The question addressed is which biaxial strain in the (0001) plane brings the mean nearest-neighbour distance of Mg2Cd3Te5 (R3m) to 2.8060 Å, within 0.0006 Å. Answers are obtained from PET-OMAD-S calculations carried out in UPET. Calculations are available only at the following settings: 0, +0.8, +1.6 and +2.4 %.

At 0 %, the initial calculation yields 2.7998 Å. So far the value is too low. It is known that stretching a crystal usually moves its atoms apart. The search therefore moves to +1.6 %, and the result is 2.8072 Å. The target is bracketed by the runs at 0 % and +1.6 %. A run at +0.8 %, between these settings, returns 2.8040 Å. The adjacent settings +0.8 % and +1.6 % enclose the target of 2.8060 Å between their results, and no further setting lies between them. Neither result is within the tolerance. The closest result is that of +1.6 %, 2.8072 Å, and a straight line between the two reaches the target near +1.30 %.